## HfSnTe2Se2 (C2): finding the strain along [100] under uniaxial stress that gives a chosen transverse strain

This section determines the strain along [100] under uniaxial stress at which HfSnTe2Se2 (C2) attains a transverse strain of -0.15 %, with a tolerance of 0.03 %. All runs use PBE in VASP. Runs are possible at -1.5, -0.75, +0.75 and +1.5 % and at no other setting.

The search starts at +0.75 %, where the value is -0.10 %. The current value is too high. Since a crystal that is stretched in one direction usually shrinks across it, the setting should move accordingly. The next run uses +1.5 %. Its value is -0.24 %. The search therefore finds no suitable setting. The target of -0.15 % lies between the results of the adjacent settings +0.75 % and +1.5 %. Both lie outside the tolerance. The closer one is +0.75 %, which yields -0.10 %. Interpolating linearly between the two gives about +1.02 %.